The ionisation energy of Ag2S3 (Fdd2) is to be brought to 6.05 eV, within 0.02 eV, by adjusting the thickness of a film with (100) faces. Each run is an HSE06 calculation in the unnamed plane-wave code. Structural relaxation had been carried out earlier with r2SCAN. The settings open to calculation are restricted to 6, 9, 12 and 15 Å.

Starting at 15 Å, one obtains 5.88 eV.

The search began at the end of the range. That first value was too low. So the remaining settings all lie on one side. Next comes 12 Å, which gives 6.06 eV. The result meets the target within the tolerance, and the search stops here, after two runs.